# Finding the biaxial strain in the (0001) plane that gives SiGe15 (P3m1) the wanted volume per atom

I want to know at which biaxial strain in the (0001) plane the volume per atom of SiGe15 (P3m1) comes to 22.852 Å³, within 0.090 Å³. To find out, I run Tersoff calculations in LAMMPS. For this question, I am limited to -2.4, -1.2, 0, +1.2 and +2.4 %.

The first run, at -1.2 %, gives 22.015 Å³. My result is too low at this point. Since stretching a crystal usually gives it more volume, the next setting should be 0 %. It gives 22.451 Å³.

Fitting a straight line through the two latest runs, I estimate +1.1 %. At +1.2 %, the closest setting available, the value is 22.884 Å³. With 22.884 Å³ at +1.2 %, the target of 22.852 Å³ is met after three runs.